The question is which of 12 crystals that contain calcium has a net spin moment per atom of 0.292 μB, within 0.030 μB. The net spin moment per atom is calculated for one candidate at a time with PBE in VASP 6.6.1. The density of states near the Fermi level of every candidate is known from earlier calculations. It is listed below.

| candidate | structure | DOS within 0.2 eV of the Fermi level (states/eV per atom) |
|---|---|---|
| CaMnS3 | I4/m | 0.22 |
| CaNi5 | P6/mmm | 1.20 |
| Ca2NbFeO6 | P4/mmm | 0.30 |
| CaMnBi2 | P4/nmm | 0.68 |
| SrCaRu2O6 | Fm-3m | 0.46 |
| CaFeCO2 | P4/mmm | 0.35 |
| Ca2VTeO6 | C2/m | 0.45 |
| CaFeO2 | P4/mmm | 0.46 |
| Ca2CuS3 | P-6 | 0.67 |
| Ca2NbVO6 | P4/mmm | 0.29 |
| CaSm | R-3m | 4.05 |
| BaCaRu2O6 | Imm2 | 0.41 |

Earlier results for crystals that contain calcium show a trend. Those with a higher density of states near the Fermi level mostly have a larger net spin moment per atom. This guides the choice of candidate.

1. For BaCaRu2O6, the first candidate, the net spin moment per atom is 0.391 μB.
2. The value is too high. The search moves to a lower density of states near the Fermi level. For Ca2NbVO6, with 0.29 states/eV per atom, the result is 0.163 μB.
3. A result that is too low calls for a higher density of states near the Fermi level. The candidate CaFeCO2 has 0.35 states/eV per atom. It yields 0.340 μB.
4. This is above the target. The next candidate should have a lower density of states near the Fermi level. The choice is Ca2NbFeO6 (0.30 states/eV per atom), which gives 0.312 μB.

This crystal meets the target of 0.292 μB. The search ends here.